Which biaxial strain in the (001) plane brings the strain normal to the plane of Sc3Ga2N5 (I4/mmm) to a set value

Using PBE in the unnamed plane-wave code, we calculate the strain normal to the plane of Sc3Ga2N5 (I4/mmm) at several values of the biaxial strain in the (001) plane until it reaches -0.9 %, within 0.2 %. Calculations are available only at -2.4, -1.2, +1.2 and +2.4 %, so the answer has to be chosen from among these settings.

The search opens with a run at +2.4 %, which gives -1.8 %. The result up to now is too low. It is known that a crystal that is stretched in a plane usually gets thinner across it, so the setting should be changed in that sense, and we therefore try +1.2 %, obtaining -0.9 %. With this result inside the tolerance, the search is finished.